The density of AgSiB (P6_3/mmc) as a function of pressure

The aim of this series is to determine at which pressure the density of AgSiB (P6_3/mmc) reaches 6.118 g/cm³, within 0.030 g/cm³. Calculations with PBE in CP2K are used to answer this. Calculations can be carried out only at the following settings: 0, 2.5, 5, 7.5 and 10 GPa.

The initial run was made at 0 GPa and produced 5.612 g/cm³. The value obtained so far is too low. Since pressure raises the density, the next run was made at 2.5 GPa, which gives 5.767 g/cm³.

On a straight-line estimate through the last two results, the target lies at about 8.2 GPa. The next run was therefore made at 7.5 GPa, the nearest possible setting, and gave 6.022 g/cm³. A linear estimate from the last two results places the target at about 9.4 GPa. The run was made at 10 GPa, the closest setting available, and yielded 6.137 g/cm³. The result is within the tolerance, so no further runs are required.